In this exercise we ask at which biaxial strain in its plane the mean nearest-neighbour distance of Hf3Se2S4 (single layer) reaches 2.553 Å, within 0.001 Å. We answer it with PET-OMAD-S+D3(BJ) calculations in UPET. The available settings are limited to -1.5, -0.75, 0, +0.75 and +1.5 %.

At 0 %, the first calculation gives 2.544 Å. The value so far is too low. Since stretching a crystal usually moves its atoms apart, the next setting should be +0.75 %. It gives 2.548 Å. A straight line through the last two runs reaches the target at about +1.69 %. The nearest available setting is +1.5 %, and it gives 2.553 Å. This is within the tolerance, so the search ends here.